The goal was to find, among 14 crystals of space group P6_3/mmc that contain germanium, a crystal with a density of 14.126 g/cm³, give or take 0.200 g/cm³. Candidates were calculated one by one with PBEsol in GPAW. The table gives the mean atomic mass of each candidate, known in advance.

| candidate | mean atomic mass (u) |
|---|---|
| InGeB | 66.1 |
| Pd2Ge | 95.2 |
| Fe3GeC2 | 44.0 |
| Be3GeC2 | 20.6 |
| CoIrGe | 107.9 |
| NiPdGe | 79.2 |
| Ti3GeC2 | 40.0 |
| NiRuGe | 77.5 |
| Fe3Ge | 60.0 |
| NiSiGe | 53.1 |
| AgGeB | 63.8 |
| VCoGe | 60.8 |
| Ti2GeC | 45.1 |
| SiGe3C2 | 45.0 |

The choice of candidates drew on a pattern seen earlier in crystals of space group P6_3/mmc that contain germanium: where the mean atomic mass was higher, the density was mostly higher as well.

The calculation for Fe3GeC2, the first candidate, gave 7.546 g/cm³.

That was too low, so the next candidate had a higher mean atomic mass: Pd2Ge, with 95.2 u. It gave 10.807 g/cm³.

The value was too low, pointing to a higher mean atomic mass. The next candidate, CoIrGe with 107.9 u, gave 14.182 g/cm³.

This crystal met the target, and the search ended there.